Finding the biaxial strain in the (0001) plane that gives ZrHfC2 (R-3m) the wanted maximum zone-centre phonon frequency without LO shift

This entry searches for the biaxial strain in the (0001) plane at which the maximum zone-centre phonon frequency without LO shift of ZrHfC2 (R-3m) is 645.4 cm⁻¹, allowing 2.0 cm⁻¹. PET-MAD-S 1.6 calculations in UPET 0.3.1 supply the values. The calculations can be set up at -2, -1, 0, +1 and +2 %, and at no other settings.

The run at 0 % comes out at 667.1 cm⁻¹.

That is higher than wanted. A second run at +2 %, to find the direction, gives 645.2 cm⁻¹. With this result inside the tolerance, the search is complete after two runs.